### Searching crystals of space group Fm-3m for a given formation energy

Which of 10 crystals of space group Fm-3m has a formation energy of -1.4699 eV/atom, within 0.0800 eV/atom? We calculate the formation energy with SevenNet-0 in SevenNet, one candidate at a time. We know the mean atomic mass of all candidates in advance, as the table below shows.

| candidate | mean atomic mass (u) |
|---|---|
| RbLi2BiI6 | 107 |
| Cs2CuAsCl6 | 62 |
| Na3InF6 | 30 |
| FeMo3 | 86 |
| HfVIr6 | 173 |
| ZrHfPb2O6 | 78 |
| Cs2AgBiCl6 | 80 |
| Ba2NaReO6 | 58 |
| Ca2TiBiO6 | 43 |
| Cs2ScAgCl6 | 63 |

Earlier results for crystals of space group Fm-3m show that those with a higher mean atomic mass mostly have a higher formation energy. This guides the choice of candidates.

We take Ba2NaReO6 first and obtain a formation energy of -2.3203 eV/atom.

The value lies below the target. We therefore choose FeMo3, with a higher mean atomic mass of 86 u, and obtain 0.1387 eV/atom.

From a linear estimate through the last two points, the target requires a mean atomic mass near 68 u. The nearest remaining candidate is Cs2ScAgCl6, at 63 u, which gives -1.8809 eV/atom.

This result is too low, so we turn to a crystal with a higher mean atomic mass: Cs2AgBiCl6, whose mean atomic mass is 80 u. It gives -1.4358 eV/atom.

This is the crystal the search looks for, and the search ends after four runs.